The target is a transverse strain of -0.34 % for W3MoTe2Se6 (Pmm2), with a tolerance of 0.04 %. The setting varied is the strain along [001] under uniaxial stress. Each run uses PBE+D3(BJ) in VASP 6.6.1. The set of possible settings was limited to -2, -1, +1 and +2 %.

We begin at -2 %. The result is 0.37 %. The value obtained so far is too high. Since a crystal that is stretched in one direction usually shrinks across it, the search moves to +1 %. This run gives -0.18 %. A straight line through the last two runs reaches the target at about +1.9 %. The nearest available setting is +2 %. It gives -0.35 %. The tolerance is met, and the search stops after three runs.